To find the share of Mg replaced by Cd at which the lattice parameter a of Mg5ZnO6 (C2/m) comes to 14.200 Å, give or take 0.070 Å, I did a series of revPBE runs in SIESTA. Runs are possible at 0, 40, 60, 80 and 100 % and at no other settings.

I started at 40 %, which gives 13.860 Å. Since the result is too low and I could not yet tell which way to move, I tried 0 %: 13.304 Å. A straight line through the last two runs reaches the target at about 64 %. The nearest setting available is 60 %, which gives 14.171 Å. The target of 14.200 Å is met within the tolerance, and the search stops.

All runs mentioned so far, in the order I made them:

```
share replaced (%)   a (Å)
40                  13.860
0                   13.304
60                  14.171
```